This memo reports a search among 9 crystals that contain iridium for one with a transverse speed of sound of 3.573 km/s, to within 0.060 km/s. Candidates are calculated one after another with r2SCAN using the unnamed code. The mean atomic mass of every candidate is already known and is listed below.

| candidate | structure | mean atomic mass (u) |
|---|---|---|
| LiCoIrSi | R-3m | 72 |
| CuIrWMo | Pmm2 | 134 |
| CuIr2 | I4/mcm | 149 |
| CuPtIrRu | P3m1 | 138 |
| NbAl5Ir2 | I4/mmm | 77 |
| AgIr2W | P4/mmm | 169 |
| CuIr | Pmmn | 128 |
| AlCuIr | P3m1 | 94 |
| IrWGe2 | Heusler | 130 |

Within crystals that contain iridium, the mean atomic mass and the transverse speed of sound have tended to move in opposite directions: those with a higher mean atomic mass mostly have a lower transverse speed of sound. This informs the choice.

CuIrWMo was calculated first and gives 2.676 km/s.

The value is below target. A lower mean atomic mass should help, so NbAl5Ir2 (mean atomic mass 77 u) was run next and gives 3.587 km/s.

That matches the target of 3.573 km/s, and the search ends after two runs.